The question was at which pressure the change in volume per atom of Ba2ZrTiO6 (Pmm2) reaches -4.2 %, within 0.3 %. It was answered by calculations with PBE in VASP. The settings at which runs are possible are limited to 3, 6, 9 and 12 GPa.

The search was started at 9 GPa, where -5.7 % was obtained.

Too low a value was obtained, and one run does not show which way to go. A second run at 3 GPa gave -2.1 %.

From a straight line through the last two runs, the target is expected at about 6.5 GPa. The closest available setting is 6 GPa, and it gave -4.0 %.

This lies within the tolerance, and the search was stopped after three runs.